**Matching a desired band gap within a set of crystals that contain arsenic**

We look for a crystal among 13 crystals that contain arsenic whose band gap is 0.501 eV, to within 0.050 eV. Each candidate is calculated in turn with PBEsol, using VASP. The following table lists the formation energy of each candidate, taken from earlier calculations.

```
candidate              formation energy (eV/atom)
NiAs3 (Im-3)                                -0.22
Ga5InAs5N (P3m1)                            -0.13
AlGa2As2P (P1)                              -0.38
GaB3As4 (P-43m)                              0.08
AlSbAsP (Cm)                                -0.06
Al3Ga4BiAs6 (I-4m2)                         -0.26
AlGaInAs3 (Cm)                              -0.31
Al3In3Sb3As2P (Cm)                          -0.16
Al4GaAs4P (R3m)                             -0.42
In4AsP3 (Amm2)                              -0.20
Al6SbAs3P2 (P31m)                           -0.41
CrAs (NiAs type)                            -0.15
HfCoAs (half-Heusler)                       -0.25
```

Since earlier results for crystals that contain arsenic show that a higher formation energy mostly goes with a smaller band gap, the formation energy serves as a guide in this search.

The search begins with Al6SbAs3P2. Its calculated band gap is 1.558 eV. This is too high, so a crystal with a higher formation energy is next: Ga5InAs5N, whose formation energy is -0.13 eV/atom. It gives 0.000 eV. Following a straight line through the last two results, the target should lie near a formation energy of -0.22 eV/atom. The closest remaining candidate, NiAs3 at -0.22 eV/atom, gives 0.000 eV. Since the value is too low, the next candidate is AlGaInAs3, with a lower formation energy of -0.31 eV/atom. Its result is 0.516 eV. This crystal therefore meets the requirement, which completes the search.